Screening crystals of space group I4_1/amd for a target formation energy

Among 8 crystals of space group I4_1/amd, one with a formation energy of −1.69 eV/atom ± 0.10 eV/atom is sought. Each candidate is calculated in turn, using PBE in GPAW.

For each candidate, the mean nearest-neighbour distance is already available from earlier calculations. Values are listed below.

| candidate | mean nearest-neighbour distance (Å) |
|---|---|
| HfO2 | 2.078 |
| FeCu | 2.542 |
| GaCuSe2 | 2.649 |
| TiNbN2 | 2.138 |
| SrCu2O2 | 1.985 |
| ZrO2 | 2.077 |
| TiO2 | 1.949 |
| BiVO4 | 1.844 |

For crystals of space group I4_1/amd, earlier results indicate that mean nearest-neighbour distances and formation energies mostly rise together. Candidates are chosen accordingly.

Starting with HfO2, the calculation gives −3.47 eV/atom.

That is too low. Next comes a crystal with a larger mean nearest-neighbour distance: FeCu, at 2.542 Å. It gives 0.17 eV/atom.

Above target. TiNbN2, whose mean nearest-neighbour distance is smaller at 2.138 Å, gives −1.36 eV/atom.

In total, three runs were made. The wanted mean nearest-neighbour distance was expected between 2.078 Å and 2.138 Å, judging by the results and the rule that directed the search. The untried candidates all lie outside this range. The closest result belongs to TiNbN2: −1.36 eV/atom.